**Adjustment of strain along [001] under uniaxial stress to reach the required uniaxial stress of Si2GeO6 (C222)**

This memo records a search for the strain along [001] under uniaxial stress at which Si2GeO6 (C222) has a uniaxial stress of -0.3 GPa, within 0.1 GPa, using r2SCAN in VASP 6.6.1. Runs are available only at the following settings: -1, -0.5, +0.5 and +1 %.

Starting at +1 %, the calculation gives 0.9 GPa. Status: too high. Because more stretching needs more tensile stress, the search moves to -0.5 %, which yields -0.4 GPa. This is within tolerance of the target, and the search ends. By interpolation between the runs, exactly -0.3 GPa corresponds to about -0.385 %.